This entry searches for the strain along [111] under uniaxial stress at which ScAl2 (cubic Laves) has a volume per atom of 17.98 Å³, within 0.02 Å³. All runs use PBEsol in CP2K. Runs are available only at -1.5, -0.75, 0, +0.75 and +1.5 %.

The first run is at -1.5 %. It gives 17.81 Å³. Current value: too low. It is known that stretching a crystal usually gives it more volume. That points to -0.75 %, which gives 17.89 Å³. A straight line through the last two runs reaches the target at about +0.09 %. The nearest setting available is 0 %. It gives 17.97 Å³. That is close enough to 17.98 Å³. Search done after three runs.